This section determines the biaxial strain in the (010) plane that gives SrCu2N2 (P2/m) a volume per atom of 13.459 Å³, within 0.030 Å³, from PBEsol calculations in the unnamed code. The available settings are limited to -1.5, -0.75, 0, +0.75 and +1.5 %.

Our starting point is 0 %, with a result of 13.594 Å³.

So far the result is too high. From physics, stretching a crystal usually gives it more volume. This points to −0.75 %, and the run gives 13.449 Å³. The search therefore ends after two runs, since the result falls within the tolerance.